Finding the biaxial strain in the (010) plane that gives AlGa3AsP3 (Cm) a chosen minimum direct gap

The aim is to find the biaxial strain in the (010) plane at which AlGa3AsP3 (Cm) has a minimum direct gap of 1.37 eV, within 0.02 eV. The runs use PBE in GPAW. Calculations are available only at -1.5, 0, +1.5 and +3 %.

The search starts at +3 %. This gives 0.79 eV.

A result that is too low at an extreme setting leaves settings on one side only. The search therefore continued with 0 %. This run gave 1.33 eV.

The last step went the right way but not far enough. The next run is at -1.5 %, further on. It gives 1.37 eV.

This is within the tolerance, and the search ended.